This section looks for a crystal among 9 crystals of space group P4mm that contain platinum whose maximum atomic spin moment is 3.43 μB, give or take 0.03 μB. Candidates are calculated one by one with PBE in Quantum ESPRESSO.

Earlier calculations give the volume per atom of each candidate, as listed below.

| candidate | volume per atom (Å³) |
|---|---|
| FeNiPtMo | 13.559 |
| Co2NiPt | 12.284 |
| MnNi3Pt3Ru | 13.503 |
| MnFeNiPt | 13.374 |
| MnCoNi3Pt3 | 13.142 |
| MnFePdPt | 14.719 |
| FeNiPtW | 13.664 |
| Mn3Co3Pt2 | 13.346 |
| CrFeNiPt | 12.616 |

The choice is guided by earlier results for crystals of space group P4mm that contain platinum: those whose volume per atom is larger mostly have a maximum atomic spin moment that is larger.

First up is MnNi3Pt3Ru, which gives 3.54 μB. With the result above the target, we try MnFeNiPt, whose volume per atom of 13.374 Å³ is smaller. Its result is 3.55 μB. The outcome for MnFeNiPt runs against the rule of thumb, so the volume per atom cannot be all that matters. We proceed with the remaining candidates. Since the result is above the target, the next candidate should have a smaller volume per atom. We pick Mn3Co3Pt2 (13.346 Å³), which gives 3.48 μB. That is too high, so we turn to a crystal with a smaller volume per atom: MnCoNi3Pt3, whose volume per atom is 13.142 Å³. It gives 3.45 μB. It therefore matches the target of 3.43 μB, and the search is complete.